Adjusting uniaxial strain along x to reach a target band gap for SnO2 (rutile)

Search over uniaxial strain along x for SnO2 (rutile): the band gap should come to 0.78 eV within 0.01 eV. Calculations: PBEsol, the unnamed code. The available settings are 0, +0.6, +1.2, +1.8, +2.4 and +3 %, and no runs can be made at other values.

Starting at +1.8 %, the result is 0.76 eV. The value is below the target, and the direction is not yet known. Second run at +1.2 % gives 0.81 eV. Neither +1.2 % nor +1.8 % gives a result within the tolerance, although the target of 0.78 eV lies between them and no setting lies between the two. The nearer result comes from +1.8 %: 0.76 eV. Interpolating linearly gives roughly +1.56 % for the setting that would hit the target.